## The pressure at which Si3N4 (Fd-3m) reaches a target lattice parameter a

We determine the pressure at which Si3N4 (Fd-3m) has a lattice parameter a of 7.7167 Å. The tolerance is 0.0020 Å. Calculations use PBEsol as implemented in VASP 6.6.1. Calculations are available only at 0, 1.5, 3, 4.5 and 6 GPa.

We start at 0 GPa. This gives 7.7464 Å. The result to date is too high. The next step follows from the fact that pressure usually shortens the lattice parameters. Setting 1.5 GPa gives 7.7340 Å. Fitting a straight line to the last two points gives roughly 3.6 GPa. The nearest setting we can use is 3 GPa. It returns 7.7219 Å. We are moving in the right direction. The step was too small, so we try 4.5 GPa. The result is 7.7100 Å. Settings 3 GPa and 4.5 GPa are adjacent, and their results enclose the target of 7.7167 Å. Neither is within the tolerance. The search therefore ends without a match. The nearest result is 7.7219 Å, obtained with 3 GPa. Interpolation suggests about 3.7 GPa.